The task is to find which of 10 crystals of space group Cm has a maximum zone-centre phonon frequency without LO shift of 700 cm⁻¹, within 20 cm⁻¹. We calculate the maximum zone-centre phonon frequency without LO shift one candidate at a time with SevenNet-0 in SevenNet.

The table below lists the known mean atomic mass of each candidate.

```
candidate,mean atomic mass (u)
Hf2GeSnO8,56.4
Sc2InBN4,33.9
AlGa3S6,42.9
HfTiNb2Si8,53.1
Al3Ga2P4N,35.8
Zr4Se3S5,63.5
Y3Al3In2N8,43.1
Hf2Ti3MoN6,56.7
Co4Cu,59.9
Cd7HgSe8,101.2
```

Earlier results for crystals of space group Cm show that a higher mean atomic mass mostly goes with a lower maximum zone-centre phonon frequency without LO shift. This guides the choice of the next candidate.

The first candidate is Zr4Se3S5, with a maximum zone-centre phonon frequency without LO shift of 310 cm⁻¹.

The result falls short of the target. We move to a lower mean atomic mass and take Y3Al3In2N8 (43.1 u), which yields 703 cm⁻¹.

The result lies within the tolerance, so this is the crystal we look for, found after two runs.